### Reaching a target minimum direct gap in Cs2SnCl6 (Fm-3m) by varying the thickness of a film with (110) faces

Goal: a minimum direct gap of 3.18 eV for Cs2SnCl6 (Fm-3m), within 0.01 eV, by choosing the thickness of a film with (110) faces. Method: r2SCAN, run in VASP 6.6.1. Only the settings 3.7, 7.3, 11 and 14.6 Å are open to us.

The starting point is 7.3 Å. There the value is 3.49 eV. Too high so far. We cannot yet tell which way to move. The second run, at 14.6 Å, yields 3.19 eV. This meets the target within the tolerance. The search took two runs.